Selecting from crystals that contain molybdenum by shear modulus

Which of 13 crystals that contain molybdenum has a shear modulus of 97 GPa, within 5 GPa? To answer this, we calculate the shear modulus with PBEsol in the unnamed code, one candidate at a time.

Earlier calculations already give the formation energy of each candidate, as listed in the table below.

```
candidate,structure,formation energy (eV/atom)
ZrNbMo2N4,P2/m,-0.958
TaIrWMo,F-43m,-0.083
MoSn2,P6_222,0.096
TiNbAlMo,F-43m,-0.230
ZrTaMoSi6,P2,-0.586
AlRu2Mo,Heusler,-0.293
Al2W3Mo3,R32,-0.162
PtIrWMo,Pmm2,-0.336
TiTaMo4,Cmmm,-0.176
Cu2Mo,P6/mmm,0.236
WMo3C4,Imm2,-0.232
CoMoSi4,Cmmm,-0.283
VMo3,Fm-3m,-0.103
```

Since earlier results for crystals that contain molybdenum show that a higher formation energy mostly goes with a lower shear modulus, we can use the formation energy to guide the choice.

Our first choice is TiNbAlMo, and its shear modulus turns out to be 50 GPa. That is too low, so the next candidate should have a lower formation energy: PtIrWMo, at -0.336 eV/atom. It gives 192 GPa. Joining the last two results with a straight line points to a formation energy near -0.265 eV/atom. The closest remaining candidate is CoMoSi4, at -0.283 eV/atom, which yields 80 GPa. As the value falls short of the target, a crystal with a lower formation energy is chosen next. This is AlRu2Mo, at -0.293 eV/atom, and the result is 96 GPa. So the answer is AlRu2Mo, with a value of 96 GPa. The search needed four runs.